# Looking for the right minimum direct gap among crystals of three elements

The search here runs through 10 crystals of three elements, looking for a minimum direct gap of 2.2 eV within 0.2 eV. Each candidate is calculated in turn with PBEsol+D3(BJ), using SIESTA. Before these calculations, the crystal structures had been relaxed with LDA. Each candidate comes with a known mean atomic mass, shown in the following table.

\begin{tabular}{lr}
\hline
candidate & mean atomic mass (u) \\
\hline
MgZn4S5 (R3m) & 45 \\
AlGa4P5 (R3m) & 46 \\
AlGa4As5 (R3m) & 68 \\
AlAgTe2 (I-42d) & 98 \\
K2SeBr6 (Fm-3m) & 71 \\
Si2SnO6 (C2) & 30 \\
Si2CO6 (C2) & 18 \\
Si2GeO6 (C2) & 25 \\
AlGa4Sb5 (R3m) & 91 \\
AlGa4N5 (R3m) & 38 \\
\hline
\end{tabular}

Among crystals of three elements, a higher mean atomic mass has mostly gone together with a smaller minimum direct gap in earlier results, and that pattern guides the search.

The search starts with K2SeBr6, which gives 1.7 eV. To bring the value up, a crystal with a lower mean atomic mass is chosen: AlGa4As5, at 68 u. It gives 0.9 eV. That result for AlGa4As5 does not fit the rule of thumb, showing that more than mean atomic mass is at play. More candidates remain to be tried. To bring the value up, a crystal with a lower mean atomic mass is chosen: AlGa4P5, at 46 u. It gives 1.8 eV. A linear estimate aims at a mean atomic mass of about 36 u, and AlGa4N5, at 38 u, is the nearest candidate remaining. It gives 2.3 eV. This crystal fits, and the search ends here.